## Selection from crystals that contain aluminium by band gap

Which of 12 crystals that contain aluminium has a band gap of 0.307 eV, within 0.070 eV? The band gap is calculated for one candidate at a time with r2SCAN in the unnamed code. Previously calculated mean nearest-neighbour distance for each candidate:

| candidate | structure | mean nearest-neighbour distance (Å) |
|---|---|---|
| Al7Cu | Fm-3m | 2.78 |
| AlInCu2O4 | P2/m | 1.89 |
| Al2GaTlSb4 | P-4m2 | 2.70 |
| Y2AlN3 | C2/m | 2.17 |
| Zn2AlAuTe4 | I-42m | 2.65 |
| Al2CuAgS4 | I-42m | 2.31 |
| HfAlW | P-6m2 | 2.73 |
| Al7GaP8 | Pm | 2.37 |
| Ta2Al5Ru | P4/mmm | 2.71 |
| Ti3Al2MoN2 | P3m1 | 2.26 |
| SrTiAl2O6 | I-42m | 1.96 |
| Al2CS | R3m | 2.03 |

The choice follows a trend seen in earlier results for crystals that contain aluminium: where the mean nearest-neighbour distance is larger, the band gap is mostly smaller. The first candidate is Al7GaP8, with a calculated band gap of 2.089 eV. Too high. The next choice is Al7Cu, whose mean nearest-neighbour distance is larger at 2.78 Å. It yields 0.000 eV. A linear estimate from the last two results gives a mean nearest-neighbour distance of about 2.72 Å. The closest remaining candidate is HfAlW (2.73 Å), which yields 0.000 eV. Too low. The next choice is Zn2AlAuTe4, whose mean nearest-neighbour distance is smaller at 2.65 Å. It yields 1.239 eV. Joining the last two results by a straight line, the target corresponds to a mean nearest-neighbour distance near 2.71 Å. Next is Ta2Al5Ru, at 2.71 Å, giving 0.000 eV. Linear estimate: mean nearest-neighbour distance about 2.70 Å. Nearest remaining candidate: Al2GaTlSb4, at 2.70 Å. Result: 0.290 eV. It matches the target of 0.307 eV. Search complete after six runs.